**Search among crystals that contain cadmium for a target shear modulus**

Among 13 crystals that contain cadmium, one with a shear modulus of 12 GPa, within 2 GPa, was sought. Each candidate was calculated in turn with SevenNet-0+D3(BJ) in SevenNet 0.13.0. Earlier calculations had already given the formation energy for every candidate, as shown in the following table.

| candidate | structure | formation energy (eV/atom) |
|---|---|---|
| MgZn4CdO6 | C2 | -1.6021 |
| MgZn2Cd3O6 | C2 | -1.4461 |
| CdSe3C | R-3c | 0.1853 |
| Be4CdSe5 | I-4m2 | -0.7093 |
| MgCdH4O4 | C2/m | -1.4675 |
| MgCd2Cl6 | P-31m | -1.5082 |
| ZnCdBr4 | C2/m | -1.0669 |
| MgZnCd2S4 | P3m1 | -0.9119 |
| CdHg4Te5 | I-4m2 | -0.1554 |
| Mg2Zn2CdO5 | R3m | -1.8642 |
| InCdAsTe | R3m | -0.2284 |
| Mg10ZnCdO12 | P-1 | -2.5730 |
| Ga2CdO4 | spinel | -1.7326 |

Among crystals that contain cadmium, a higher formation energy mostly went with a lower shear modulus in earlier results, and the search made use of this.

The first calculation, for Be4CdSe5, gave a shear modulus of 26 GPa. The value exceeded the target, so the search moved to a higher formation energy, taking CdHg4Te5 (-0.1554 eV/atom). It gave 7 GPa. The straight line through the two latest results met the target at a formation energy of about -0.3012 eV/atom, and InCdAsTe, at -0.2284 eV/atom, was the nearest candidate left. It gave 11 GPa. This crystal met the target of 12 GPa and was therefore the one sought.